This search asks at which biaxial strain in the (10-10) plane SrGaGeH (P3m1) reaches a strain normal to the plane of -0.954 %, within 0.090 %. GPAW with PBE supplies the values. The available runs use -2, -1, +1 and +2 %, and nothing lies in between.

Starting at +1 %, we find -0.449 %. The current result is too high. Since a crystal that is stretched in a plane usually gets thinner across it, the next run moves to +2 %, which gives -0.909 %. The search ends here, since the result matches -0.954 % within the tolerance.